# Finding a crystal with a set mean nearest-neighbour distance among crystals that contain zinc

We searched 10 crystals that contain zinc for one with a mean nearest-neighbour distance of 2.3172 Å (within 0.0300 Å). Candidates were calculated one after another with HSE06 in VASP. We used the known mean atomic mass of the candidates, listed here.

| candidate | mean atomic mass (u) |
|---|---|
| ZnPb3Te4 (P-43m) | 149.67 |
| ZnTe (wurtzite) | 96.49 |
| ZnIn2SnP4 (I-42m) | 67.20 |
| ZnGa4As4S (R3m) | 67.60 |
| ZnCu2GeSe4 (I-4) | 72.62 |
| ZnAg2SiS4 (I-4) | 54.68 |
| Zn2GaCuS4 (I-42m) | 49.03 |
| ZnSiO3 (R-3) | 28.29 |
| ZnBeS2 (I-42d) | 34.63 |
| Zn2GeO4 (I-42d) | 38.20 |

The choice followed earlier results for crystals that contain zinc, in which a higher mean atomic mass was mostly accompanied by a larger mean nearest-neighbour distance. A first calculation for Zn2GeO4 gave 1.8180 Å. Too low. The next candidate, ZnTe, had a higher mean atomic mass of 96.49 u and came out at 2.6586 Å. A straight line through the last two results put the target at a mean atomic mass of about 72.82 u. The nearest remaining candidate was ZnCu2GeSe4 (72.62 u), which gave 2.4100 Å. The last two results, on a straight line, pointed to a mean atomic mass of about 63.71 u. Among those left, ZnIn2SnP4 (67.20 u) was nearest. Its result was 2.4607 Å. The result for ZnIn2SnP4 moved away from the target, against the rule of thumb, so the mean atomic mass was not all that counted. The search went on. Since the result was too high, we chose Zn2GaCuS4, with a lower mean atomic mass (49.03 u). Its result was 2.3091 Å. It was within the tolerance, so this crystal was the one sought and the search stopped.